At which biaxial strain in the (001) plane does the mean nearest-neighbour distance of AlGa3In4N8 (P-4) reach 1.997 Å, within 0.001 Å? I answer this with PBEsol calculations in VASP 6.6.1. For this exercise, runs are possible at 0, +1, +2 and +3 % only.

Starting at 0 %, I obtain 1.992 Å. The current result is too low. I use the fact that stretching a crystal usually moves its atoms apart to choose the side, and run +1 %. The result is 1.997 Å. This is within the tolerance of the target, so I stop here after two runs.